### Which strain along [1-100] under uniaxial stress gives GaIn3Te2Se2 (P3m1) the transverse strain we want?

For GaIn3Te2Se2 (P3m1), the aim is a transverse strain of -0.49 %, within 0.05 %. The question is what strain along [1-100] under uniaxial stress gets there, and r2SCAN+D3(BJ) calculations in VASP answer it. The search is confined to -2, -1, +1 and +2 %, as these are the only settings at which runs can be made.

To begin with, a calculation at -1 % yields 0.27 %. The result so far is too high, and physics points the way: a crystal that is stretched in one direction usually shrinks across it. Moving accordingly to +2 % gives -0.50 %. That meets the target within the tolerance, so no further runs are needed. Interpolated between the calculated points, the setting for exactly -0.49 % comes to about +1.96 %.